Among 13 crystals that contain cadmium, we look for one whose maximum zone-centre phonon frequency without LO shift equals 424.74 cm⁻¹ to within 10.00 cm⁻¹. The maximum zone-centre phonon frequency without LO shift is calculated with PET-MAD-S 1.6 in UPET, one candidate after another.

From earlier calculations we already know the mean nearest-neighbour distance of each candidate, as listed in the following table.

| candidate | structure | mean nearest-neighbour distance (Å) |
|---|---|---|
| RbCdF3 | cubic perovskite | 2.3864 |
| AlCdAgTe3 | Cm | 2.6752 |
| ZnCd2Te3 | Imm2 | 2.7117 |
| CdPbTeSe | R3m | 2.9872 |
| Zn3Cd3Se2C2 | Cmm2 | 2.2529 |
| BaSrCdAs2 | P3m1 | 3.0120 |
| BaCdCl2F2 | R-3m | 2.6601 |
| ZnCdAsI | R3m | 2.5291 |
| Y3AlCdS7 | P6_3 | 2.5037 |
| Ba2CdSe2F2 | P-4m2 | 2.6626 |
| CdPdPtSb | P3m1 | 2.7342 |
| Rb2CdPbBr6 | P4/mmm | 3.0041 |
| CdHg3Te2S2 | P4/mmm | 2.8495 |

Since earlier results for crystals that contain cadmium mostly pair a larger mean nearest-neighbour distance with a lower maximum zone-centre phonon frequency without LO shift, we can use the mean nearest-neighbour distance to steer the search among these candidates. We start with CdPbTeSe, whose maximum zone-centre phonon frequency without LO shift comes out as 134.99 cm⁻¹. As the last result is too low, we pick ZnCdAsI, whose mean nearest-neighbour distance of 2.5291 Å is smaller, and find 266.17 cm⁻¹. Since the value is too low, the search turns to a smaller mean nearest-neighbour distance, choosing Zn3Cd3Se2C2 (2.2529 Å). It gives 673.09 cm⁻¹. A linear estimate from the last two results places the target near a mean nearest-neighbour distance of 2.4215 Å. Among those left, RbCdF3 comes closest with 2.3864 Å, and the calculation gives 429.09 cm⁻¹. This crystal thus meets the target of 424.74 cm⁻¹ within the tolerance, and the search is complete after four runs.